Searching crystals of three elements for a given minimum direct gap

The question: which of 10 crystals of three elements has a minimum direct gap of 0.51 eV, within 0.09 eV? We calculate the minimum direct gap with PW91 in ABINIT, one candidate at a time. Each candidate's mean atomic mass is known in advance, and the table lists it.

| candidate | mean atomic mass (u) |
|---|---|
| SnPbO3 (cubic perovskite) | 75 |
| Al3AsP2 (P3m1) | 36 |
| ZrTiO4 (I-4m2) | 34 |
| KNbO3 (Amm2) | 36 |
| NbAlO4 (P-4m2) | 31 |
| Cd3Te2S (I-4m2) | 104 |
| Na3SI (R3m) | 46 |
| NaCuCl2 (P4/mmm) | 39 |
| PbTiO3 (P4mm) | 61 |
| ZnCdSe2 (R3m) | 84 |

We can use a trend from earlier results. For crystals of three elements, the minimum direct gap is mostly smaller where the mean atomic mass is higher. Starting with ZrTiO4, we get 2.50 eV. Above the target, so we choose ZnCdSe2, whose mean atomic mass of 84 u is higher, and obtain 0.58 eV. That matches 0.51 eV within the tolerance, so this crystal is our answer.